### Zn2BeS3 (P3m1): setting the minimum direct gap by means of biaxial strain in the (10-10) plane

At which biaxial strain in the (10-10) plane does Zn2BeS3 (P3m1) attain a minimum direct gap of 2.323 eV, within a tolerance of 0.020 eV? Calculations with PBEsol in Quantum ESPRESSO are used to answer this. The set of admissible settings is restricted to 0, +1, +2 and +3 %.

At +1 %, the starting point, the calculation returns 2.610 eV. Being above the target, this result calls for a second run to show the direction of change. At +2 %, the value is 2.472 eV.

A linear estimate based on the last two results places the target near +3.1 %. The run is made at the closest available setting, +3 %, and yields 2.332 eV. The deviation from 2.323 eV is within the tolerance. The search is therefore complete after three runs.

The runs described above are listed below in the order in which they were performed.

```
strain (%),minimum direct gap (eV)
1,2.610
2,2.472
3,2.332
```